### Searching crystals that contain gallium for a target density

Which of 9 crystals that contain gallium has a density of 7.1 g/cm³, to within 0.2 g/cm³? We calculate the density one candidate at a time with r2SCAN in VASP.

Below, each candidate is shown with its mean atomic mass, which is known beforehand.

```
candidate       structure  mean atomic mass (u)
Y2GaInS6            P-6m2                  55.5
Nb3Ga          Cu3Au type                  87.1
HfGaAu       half-Heusler                 148.4
Ga5As2P3               C2                  59.1
AlGa2In3P6             Cm                  58.1
Al2GaIn5Te8            C2                 107.4
AlGa3In6P10            C2                  61.7
GaAlP2               P3m1                  39.7
Ga6Sb5P                Cm                  88.2
```

Among crystals that contain gallium, a higher mean atomic mass has in earlier results mostly gone with a higher density, and we use this to pick the next candidate.

For Ga6Sb5P, the first candidate, the density is 5.4 g/cm³.

That falls short. A crystal with a higher mean atomic mass is next, namely Al2GaIn5Te8 at 107.4 u, giving 5.5 g/cm³.

Since the value is too low, we move to HfGaAu, which has a higher mean atomic mass (148.4 u). The result is 12.3 g/cm³.

The search ends here without a match. Going by the results so far and the rule that guided the search, the crystal we want should have a mean atomic mass between 107.4 u and 148.4 u, but none of the candidates we have not yet tried falls in that range. The closest result was that of Al2GaIn5Te8, at 5.5 g/cm³.